I need the biaxial strain in the (100) plane at which Ba2Tl2CuO6 (I4/mmm) has a density of 7.54 g/cm³, with a tolerance of 0.01 g/cm³. To find it I ran PBE calculations in Quantum ESPRESSO at several settings. I can run the calculation at 0, +0.75, +1.5 and +2.25 % and at no other setting.

At 0 % the result is 7.69 g/cm³. The value so far is too high. Since stretching a crystal usually lowers its density, I moved to +0.75 %, which gave 7.62 g/cm³.

The straight line through the last two results meets the target at about +1.61 %. At +1.5 %, the closest setting, the result is 7.54 g/cm³. This is close enough to the target of 7.54 g/cm³, and the search ends after three runs.

I list the runs here in the sequence in which I carried them out.

| strain (%) | density (g/cm³) |
|---|---|
| 0 | 7.69 |
| 0.75 | 7.62 |
| 1.5 | 7.54 |